**On the choice of share of Br replaced by Cl that gives LaBr3 (P6_3/m) a desired refractive index**

For LaBr3 (P6_3/m), the aim is to find the share of Br replaced by Cl at which the refractive index comes to 2.013 within 0.009. Calculations with PBEsol, carried out in VASP 6.6.1, settle the matter. It should be kept in mind that the available settings are restricted to 0, 16.7, 66.7, 83.3 and 100 %, and no calculation can be performed between or beyond them.

A first calculation at 100 % yields 1.981.

Since the first run used a boundary setting and fell short of the target, there was no choice about the direction in which to proceed. The following run, with 83.3 %, gave 2.013.

This lies within the tolerance, and the search ends here.